# Which biaxial strain in the (100) plane gives the wanted strain normal to the plane for PtReTe2S2 (Imm2)

Target: a strain normal to the plane of −1.1 % for PtReTe2S2 (Imm2), within 0.1 %. The setting to vary is the biaxial strain in the (100) plane. All runs use PET-OMat-S in UPET. The search is limited to -2, -1, +1 and +2 %. Runs cannot be made at any other setting.

First run: at −2 %, the value is 1.4 %.

The value so far is too high. It is known that a crystal that is stretched in a plane usually gets thinner across it. The next setting is therefore −1 %. It gives 0.7 %.

The last two runs define a straight line. It meets the target near +1.6 %. The run is made at +2 %, the nearest setting, and gives −1.0 %.

This is within the tolerance. The search ends.